Calculations with LDA in SIESTA 5.4.2 are used to identify which of 11 crystals of space group Cm that contain phosphorus has a formation energy of -0.2677 eV/atom, to within 0.0100 eV/atom. They are done one candidate at a time.

Earlier calculations give the volume per atom for each candidate, as shown below.

\begin{tabular}{lr}
\hline
candidate & volume per atom (Å³) \\
\hline
Ga6As4PN & 19.89 \\
AlGaIn4P6 & 23.32 \\
AlBP2 & 16.27 \\
AlGa4Sb2AsP2 & 23.43 \\
Ga4BiSbAsP & 25.34 \\
HfGeSn2P4 & 24.62 \\
AlGa2InAsP3 & 21.86 \\
AlGa2InP4 & 21.23 \\
Al2Ga2InP5 & 21.01 \\
AlB2PN2 & 11.96 \\
B4P3N & 10.03 \\
\hline
\end{tabular}

The choice is guided by earlier results for crystals of space group Cm that contain phosphorus, which show that those with a larger volume per atom mostly have a higher formation energy.

For AlGaIn4P6, taken first, the result is -0.2882 eV/atom. The value is below the target, which points to a larger volume per atom. Accordingly, AlGa4Sb2AsP2 (volume per atom 23.43 Å³) is calculated and gives -0.2698 eV/atom. With this value the target of -0.2677 eV/atom is met within the tolerance, and this crystal is taken as the one sought.